I search for the biaxial strain in the (001) plane that gives Ba2TiPbO6 (Amm2) an effective electron mass of 0.449 mₑ (tolerance 0.005 mₑ), calculating with r2SCAN in VASP. My calculations are restricted to -1.5, 0, +1.5 and +3 %, so the answer has to come from those runs.

Starting point: 0 %, giving 0.483 mₑ. That is too high, and one run does not tell me which way to move, so I try -1.5 % next. It gives 0.552 mₑ. Wrong direction. Next run at +3 %, on the other side: 0.437 mₑ. Since the target falls between 0 % and +3 %, the next run is at +1.5 %, which gives 0.449 mₑ. Close enough to 0.449 mₑ. I stop the search after four runs.